We search 11 crystals of space group P3m1 for a density of 5.79 g/cm³, within 0.05 g/cm³. One candidate is calculated at a time, with PBEsol+D3(BJ) in GPAW.

The mean atomic mass is already known for each candidate:

\begin{tabular}{lr}
\hline
candidate & mean atomic mass (u) \\
\hline
GaAlSb2 & 85.1 \\
Ga3SbPN & 62.7 \\
AlIn2Sb2P & 88.5 \\
GaAlN2 & 31.2 \\
Al4TeSe2S & 53.2 \\
ZnCdHgSe3 & 102.5 \\
Ga4Te2SeS & 80.6 \\
AlIn2Sb2As & 95.8 \\
AlIn2AsP2 & 65.6 \\
Ga2SeS & 62.6 \\
Al2GaSb3 & 81.5 \\
\hline
\end{tabular}

Earlier results for crystals of space group P3m1 show that those with a higher mean atomic mass mostly have a higher density. This guides the choice. We start with Ga4Te2SeS. It gives 5.35 g/cm³. The result is below the target. Next is AlIn2Sb2As, whose mean atomic mass is higher, at 95.8 u. It gives 5.42 g/cm³. Too low. We pick a candidate with a higher mean atomic mass, ZnCdHgSe3 (102.5 u). The result is 6.66 g/cm³. No crystal was found. The mean atomic mass of the wanted crystal is expected to lie between 95.8 u and 102.5 u, given the results and the rule that guided the search. None of the remaining candidates falls there. The nearest value came from AlIn2Sb2As: 5.42 g/cm³. The search used three runs in total.